The target was a bulk modulus of 78 GPa, within 4 GPa, among 14 crystals that contain magnesium. Calculations used MACE-MPA-0 in MACE, one candidate at a time. The formation energy of each candidate was known from earlier calculations and is listed below.

| candidate | structure | formation energy (eV/atom) |
|---|---|---|
| Mg3HgO4 | Cm | −2.119 |
| Mg2ZnCdSe4 | I-42m | −0.960 |
| Mg3Zn2Se5 | C2/m | −0.908 |
| MgAg2SiS4 | Aem2 | −0.646 |
| Mg2ZnCdO4 | R-3m | −2.031 |
| Mg2SiGeN4 | Pc | −0.938 |
| Mg4ZnS5 | I4/m | −1.241 |
| Mg3ZnCd2O6 | C2/m | −1.986 |
| MgZn3Cd2O6 | P1 | −1.603 |
| Mg3Sn | P6_3/mmc | −0.114 |
| LiMgPtSn | F-43m | −0.669 |
| RbMg2AsSe | I-4m2 | −0.775 |
| MgZnO2 | P-4m2 | −2.165 |
| MgAlAu2 | P6_3/mmc | −0.491 |

The choice of candidates followed a trend seen in earlier results for crystals that contain magnesium: where the formation energy was higher, the bulk modulus was mostly lower.

The first calculation, for Mg3Zn2Se5, returned 65 GPa. Below target, so the search moved to a lower formation energy: Mg4ZnS5 (−1.241 eV/atom) gave 73 GPa. From the last two points, a straight line gave about −1.449 eV/atom for the formation energy at the target. MgZn3Cd2O6, with −1.603 eV/atom, was nearest among those left and gave 105 GPa. Search outcome: no match after three runs. Expected formation energy of the wanted crystal, from the data and the search rule: −1.603 eV/atom to −1.241 eV/atom. Untried candidates in that range: none. Closest result: Mg4ZnS5, 73 GPa.